### Finding a wanted electron affinity among films that contain oxygen

The task is to find, among 9 films that contain oxygen, a crystal with an electron affinity of 2.595 eV, within 0.200 eV. Each candidate is calculated in turn with PBE+D3 in CP2K.

The table below lists the band gap for every candidate, taken from earlier calculations.

| candidate | crystal structure | film | band gap (eV) |
|---|---|---|---|
| Al2O3(100) | C2/m | 11.6 Å | 4.43 |
| MgO(001) | – | 8 Å, Mg at the surface | 3.91 |
| MgZnO2(110) | – | 8 Å, Zn at the surface | 1.15 |
| TeO2(001) | P4_32_12 | 5.6 Å | 0.82 |
| GeSnO4(010) | Cmmm | 6.6 Å | 1.06 |
| SnO2(001) | Pa-3 | 5.1 Å | 0.88 |
| BAsO4(100) | I-4 | 4.5 Å | 2.61 |
| AlNO4(100) | I-4 | 4.6 Å | 3.02 |
| Bi2SO2(100) | I4/mmm | 7.6 Å | 1.53 |

Earlier results for films that contain oxygen show that those with a larger band gap mostly have a smaller electron affinity. We use this to guide the choice.

The search begins with BAsO4(100), which gives 3.645 eV. Since the result is above the target, we pick a crystal with a larger band gap, namely AlNO4(100) (3.02 eV). It gives 4.607 eV. Against expectation, AlNO4(100) ends up further from the target. The band gap is only part of the picture, and the search continues. With the result above the target, the next choice is Al2O3(100), which has a larger band gap of 4.43 eV. Its result is 2.496 eV. This is close enough, so the search ends with this crystal after three runs.